This search covers 9 crystals of two elements. The aim is a maximum instantaneous d-shell moment of 1.77 μB, within 0.03 μB, calculated with PBEsol+DMFT in w2dynamics, one crystal after another. The structures come from an earlier relaxation with rVV10, a different method from the one used here. DMFT describes the paramagnet at 600 K. The maximum lasting d-shell moments of the candidates come from earlier calculations and are listed below.

```
candidate,max. lasting moment of a d shell (μB)
VS2 (P6_3mc),0.4
VSe2 (CdI2 type),0.7
MoS2 (P6_3mc),0.1
MoS3 (Cmcm),0.1
MoSe3 (Cmcm),0.2
TiTe2 (R3m),0.1
VTe2 (CdI2 type),1.2
TiS2 (Cm),0.0
CrTe2 (CdI2 type),3.2
```

Earlier results for crystals of two elements show that those with a larger maximum lasting d-shell moment mostly have a larger maximum instantaneous d-shell moment. This guides the choice of candidates. VTe2 goes first, with a maximum instantaneous d-shell moment of 2.21 μB. Since the value is too high, we try VS2, which has a smaller maximum lasting d-shell moment (0.4 μB). Result: 1.84 μB. Linear estimate: a maximum lasting d-shell moment of about 0.2 μB. Nearest remaining candidate: MoSe3 (0.2 μB). Result: 1.81 μB. The result lies above the target. Next is MoS2, whose maximum lasting d-shell moment is smaller (0.1 μB), and it yields 1.78 μB. That matches 1.77 μB, and the search ends with this crystal after four runs.